Density of InHF2 (P4/mmm) as a function of biaxial strain in the (001) plane

The task is to find the biaxial strain in the (001) plane at which the density of InHF2 (P4/mmm) reaches 3.99 g/cm³, within 0.01 g/cm³. PBEsol calculations in ABINIT provide the answer. We can run calculations only at -2.4, -1.6, -0.8 and 0 %.

The search begins at 0 %, which gives 3.92 g/cm³. The current result is too low, and stretching a crystal usually lowers its density. The search therefore tries −1.6 % next and obtains 4.03 g/cm³. From the last two runs, a linear estimate gives about −1.02 %. The closest setting is −0.8 %, and it gives 3.97 g/cm³. This search ends without a qualifying setting. The neighbouring settings −1.6 % and −0.8 % bracket the target of 3.99 g/cm³, and neither falls within the tolerance. The closest result belongs to −0.8 %, at 3.97 g/cm³. Linear interpolation between the two results gives about −1.07 % for the target.